The aim here is to find the biaxial strain in the (100) plane at which As2Se3 (C2/m) attains a volume per atom of 22.3 Å³, to within 0.1 Å³. The answer comes from calculations with PBE+D3(BJ), run in the unnamed plane-wave code. Within this study, a crystal can be computed at -2, -1, 0, +1 and +2 % only.

The search begins at 0 %, where the result is 22.9 Å³.

It is well established that stretching a crystal usually gives it more volume. As the current result was too high, the setting -2 % was the sensible next choice, and it returned 22.3 Å³. The result falls within the tolerance, which concludes the search.